The question is which of 14 crystals of space group P-6 has a shear modulus of 33.97 GPa, within 5.00 GPa. The shear modulus is calculated for one candidate at a time with PET-OMat-S in UPET 0.3.1.

The volume per atom of each candidate is known from earlier calculations and is listed in the following table.

```
candidate    volume per atom (Å³)
ZrHf2W3N6                    11.8
Ti3Co3SiGe2                  13.5
Zr3Si3N8                     13.8
TaMoN2                       11.2
Mn6AlBSb                     12.7
Ta2VP3                       17.1
Ta2NbN3                      11.6
TiTa2Nb2WN6                  11.3
Co6SiGe2                     11.5
Ta3V2CrC6                    10.9
Si3Pb3N8                     14.1
Ni3Mo3SiGe2                  13.4
Pd3Pt3SiGe2                  15.5
Ti3Cr2MoN6                   10.0
```

The selection relies on a trend found earlier for crystals of space group P-6: a larger volume per atom mostly accompanies a lower shear modulus. The first calculation, for Ta3V2CrC6, yields a shear modulus of 103.50 GPa. The value lies above the target. Choosing a larger volume per atom, the next candidate is Zr3Si3N8 at 13.8 Å³, giving 36.86 GPa. This crystal is therefore the one sought, and the search ends.